A search over biaxial strain in the (0001) plane for the wanted density of Ta8NiC4S8 (R-3m)

Here is the question. At which biaxial strain in the (0001) plane does the density of Ta8NiC4S8 (R-3m) reach 9.757 g/cm³, within 0.009 g/cm³? We answer it with PBEsol calculations in VASP. The catch is that runs exist for -0.5, 0, +0.5 and +1 % and for nothing in between.

The search begins at −0.5 %, which gives 9.814 g/cm³. Right now we are too high. From physics, stretching a crystal usually lowers its density. So the next run should use +0.5 %. That run gives 9.700 g/cm³.

From a straight line through the last two runs, the target sits at roughly 0.00 %. Running at 0 %, the closest option, gives 9.754 g/cm³. That result falls inside the tolerance. The search ends here, with three runs in total.

Every run described above is in the next table. The rows follow the order of the runs.

| strain (%) | density (g/cm³) |
|---|---|
| −0.5 | 9.814 |
| 0.5 | 9.700 |
| 0 | 9.754 |